Using r2SCAN in VASP, we search for the share of Se replaced by P at which the density of states near the Fermi level of Ti2TaSe6 (sheet) equals 0.352 states/eV per atom within 0.009 states/eV per atom. The available settings are limited to 0, 5.56, 8.33 and 16.67 %.

At 5.56 %, the first run gives 0.377 states/eV per atom. This is too high, and one run does not show which way to go, so a second run follows at 0 %. It gives 0.442 states/eV per atom. By a straight line through the last two points, the target lies near 7.7 %. At 8.33 %, the closest available, the result is 0.355 states/eV per atom. The result meets the target of 0.352 states/eV per atom within tolerance, and the search is complete.